The search is for a crystal among 11 crystals that contain gold whose Debye temperature is 317.96 K, within 9.00 K. Candidates are calculated one at a time with PBE in VASP 6.6.1.

The mean nearest-neighbour distance of every candidate is known from previous calculations and is collected in the following table.

| candidate | structure | mean nearest-neighbour distance (Å) |
|---|---|---|
| Nb6AuPt | Pm-3 | 2.6476 |
| InAuPdPt | Pmm2 | 2.8488 |
| Al2Au | antifluorite | 2.6233 |
| Be5Au | F-43m | 2.2814 |
| In2Au | antifluorite | 2.8973 |
| AlAuS2 | P6_3/mmc | 2.3399 |
| NaAuHg | P-6m2 | 2.9867 |
| Nb3Au | Pm-3n | 2.6928 |
| ScGaAu2O4 | P-3m1 | 2.0726 |
| Sc2AgAu | Heusler | 2.9598 |
| CsAu3O2 | P-3m1 | 2.3552 |

For crystals that contain gold, previous results indicate that the Debye temperature is mostly lower where the mean nearest-neighbour distance is larger. The search uses this to select candidates.

The calculation for the first candidate, CsAu3O2, yields 59.29 K. The result is too low. The next candidate therefore has a smaller mean nearest-neighbour distance: ScGaAu2O4, at 2.0726 Å, which gives 323.64 K. This crystal is therefore the one sought, and the search ends.